Using SIESTA with PBEsol, we search for the share of Ni replaced by Li at which the lattice parameter a of MgInNi2 (I4/mmm) equals 4.381 Å, allowing 0.020 Å. Runs can be performed at 0, 25, 50, 75 and 100 %, but not at any intermediate setting.

Our first run is at 100 % and gives 4.717 Å. A value that is too high at an end setting leaves only one direction open. Moving that way, we try 50 % next and find 4.434 Å. We moved in the right direction but fell short, and try 0 % next. It gives 4.329 Å. The last two runs suggest, on a straight line, a setting of about 25 %. We use 25 % and get 4.373 Å. This is within the tolerance, so the search ends here after four runs.